The biaxial strain in the (001) plane at which the strain normal to the plane of InCuW2O8 (C2/c) reaches 0.56 %, within 0.08 %, is determined from AM05 calculations performed with SIESTA. Runs could be performed at -1, -0.5, +0.5 and +1 % only.

The first run, at −0.5 %, gives 0.41 %.

The current value was too low. Given that a crystal that is stretched in a plane usually gets thinner across it, a run at −1 % was carried out, and 0.83 % was found. No setting meets the tolerance. The neighbouring settings −1 % and −0.5 % give results either side of the target of 0.56 %, but neither lies close enough. The nearer is −0.5 %, with 0.41 %, and a straight line between the two results reaches 0.56 % at about −0.68 %.